**SiS2 (CdI2 type): finding the biaxial strain in the (0001) plane that gives a target maximum zone-centre phonon frequency without LO shift**

The aim was a maximum zone-centre phonon frequency without LO shift of 555.4 cm⁻¹ for SiS2 (CdI2 type), within 3.0 cm⁻¹, by varying the biaxial strain in the (0001) plane. Calculations used LDA in ABINIT. Only -1.5, 0, +1.5 and +3 % are available as settings for the runs.

The run at +3 % gives 538.9 cm⁻¹. The first run, at one end of the range of settings, gave a value below the target. All remaining settings lay on one side of it. We therefore ran 0 % next, which gave 573.6 cm⁻¹. From a straight line through the last two results, the target lies at about +1.6 %. At +1.5 %, the closest setting, the value is 556.0 cm⁻¹. This lies within the tolerance, which ends the search after three runs.